## Controlling the mean nearest-neighbour distance of CaSb2O6 (P-31m) with the biaxial strain in the (0001) plane: a worked exercise

The task is to find the biaxial strain in the (0001) plane that brings the mean nearest-neighbour distance of CaSb2O6 (P-31m) to 2.092 Å, within 0.002 Å. Each run is a calculation with rev-vdW-DF2 in CP2K. The allowed settings are -4.5, -3, -1.5 and 0 %, and no others.

We begin at -1.5 %. The result is 2.079 Å. Physics helps here: stretching a crystal usually moves its atoms apart. The current value is too low. So we move to 0 %. Its result is 2.091 Å. This is within the tolerance. The search ends here.